**TaNb2Al7Ni2 (Cm): adjusting strain along [010] under uniaxial stress to reach a chosen uniaxial stress**

This search fixes the strain along [010] under uniaxial stress for which TaNb2Al7Ni2 (Cm) reaches a uniaxial stress of 3.89 GPa, give or take 0.80 GPa. Calculations: r2SCAN, VASP. The setup allows runs at -3, -1.5, +1.5 and +3 % and at no other settings.

We begin with -3 %, which yields -9.20 GPa. We know that more stretching needs more tensile stress. With the value too low, the next setting is -1.5 %, and it returns -4.25 GPa. A straight line through the last two runs reaches the target at about +1.0 %. The nearest available setting is +1.5 %, and it gives 3.71 GPa. That is within the tolerance. The search takes three runs in total.